Among 14 crystals that contain arsenic, we look for one with a maximum zone-centre phonon frequency without LO shift of 196.71 cm⁻¹, to within 20.00 cm⁻¹. Each candidate is calculated in turn with PET-OMat-S, using UPET.

The following table lists the mean nearest-neighbour distance for each candidate, taken from earlier calculations.

```json
[
  {"candidate": "GaIn7Sb7As (R3m)", "mean nearest-neighbour distance (Å)": 2.80},
  {"candidate": "InB2As2P (P3m1)", "mean nearest-neighbour distance (Å)": 2.14},
  {"candidate": "TiAlIn4As5P (Cm)", "mean nearest-neighbour distance (Å)": 2.56},
  {"candidate": "ZrHfAs3Se (P4mm)", "mean nearest-neighbour distance (Å)": 2.80},
  {"candidate": "Al2GaAsN4 (I-42m)", "mean nearest-neighbour distance (Å)": 1.96},
  {"candidate": "AlGa4InAs6 (P3m1)", "mean nearest-neighbour distance (Å)": 2.51},
  {"candidate": "Bi2AsSeCl (I-4m2)", "mean nearest-neighbour distance (Å)": 3.02},
  {"candidate": "Al4As2PN (R3m)", "mean nearest-neighbour distance (Å)": 2.24},
  {"candidate": "TaNb3Bi2As2 (Pmm2)", "mean nearest-neighbour distance (Å)": 2.72},
  {"candidate": "NaLi2As (Heusler)", "mean nearest-neighbour distance (Å)": 2.79},
  {"candidate": "Ga4Sb3As (P-43m)", "mean nearest-neighbour distance (Å)": 2.60},
  {"candidate": "Al4SbAs2N (Pm)", "mean nearest-neighbour distance (Å)": 2.23},
  {"candidate": "MgSiAs2 (I-42d)", "mean nearest-neighbour distance (Å)": 2.45},
  {"candidate": "Sn6SbAs3 (R-3m)", "mean nearest-neighbour distance (Å)": 2.96}
]
```

Earlier results for crystals that contain arsenic show that those with a larger mean nearest-neighbour distance mostly have a lower maximum zone-centre phonon frequency without LO shift, and this guides the choice.

The search begins with TiAlIn4As5P, whose maximum zone-centre phonon frequency without LO shift turns out to be 313.55 cm⁻¹. We are above the target, so we move to a larger mean nearest-neighbour distance and take NaLi2As (2.79 Å). The result is 317.52 cm⁻¹. The result for NaLi2As went against the rule of thumb, away from the target. This shows the mean nearest-neighbour distance is not the whole story, and the search continues. We are above the target, so we move to a larger mean nearest-neighbour distance and take Sn6SbAs3 (2.96 Å). The result is 118.31 cm⁻¹. That is too low, so we turn to a crystal with a smaller mean nearest-neighbour distance: GaIn7Sb7As, whose mean nearest-neighbour distance is 2.80 Å. It gives 194.50 cm⁻¹. That matches the target of 196.71 cm⁻¹, so this crystal is the one sought.